**TaN (WC type): finding the biaxial strain in the (0001) plane that gives the wanted density**

This page records a search for the biaxial strain in the (0001) plane that brings the density of TaN (WC type) to 15.2 g/cm³ (tolerance 0.1 g/cm³), using LDA in GPAW. I have -1.5, 0, +1.5 and +3 % to choose from when setting up runs, and nothing in between.

Starting at 0 %, I get 15.6 g/cm³. The result so far is too high. Since stretching a crystal usually lowers its density, I moved to +3 %, which gives 14.8 g/cm³. A straight line through the last two runs reaches the target at about +1.5 %. The nearest setting available is +1.5 %, which gives 15.2 g/cm³. The target of 15.2 g/cm³ is met within the tolerance, and the search stops.